Among 11 crystals that contain hafnium, the target is a formation energy of -1.518 eV/atom to within 0.070 eV/atom. Calculations use PET-OMAD-S in UPET and treat one candidate at a time. The candidates and their volumes per atom, as obtained in earlier calculations, are as follows.

| candidate | volume per atom (Å³) |
|---|---|
| Hf3Be (P6_3/mmc) | 18.4 |
| ZrHfTa2W2 (Pmma) | 18.8 |
| HfVSiGe (Cm) | 15.5 |
| HfAl3 (Cu3Au type) | 16.7 |
| Rb2Hf2Au2PN3 (Fmm2) | 24.6 |
| Zr3Hf2TiN6 (P3m1) | 11.2 |
| HfPt3Si4 (Pm) | 15.7 |
| Hf3AlN2 (Immm) | 14.4 |
| Zr2HfCN2 (C2) | 12.0 |
| Hf3MoN4 (P-6m2) | 10.9 |
| HfTi4CN4 (R3m) | 9.9 |

Within crystals that contain hafnium, earlier results link a larger volume per atom to a higher formation energy in most cases. Candidates are chosen with this in mind.

The search begins with ZrHfTa2W2, which gives -0.055 eV/atom.

Too high. Next is Hf3MoN4, whose volume per atom is smaller at 10.9 Å³. Result: -1.489 eV/atom.

This value matches the target of -1.518 eV/atom within the tolerance, so the search ends with this crystal.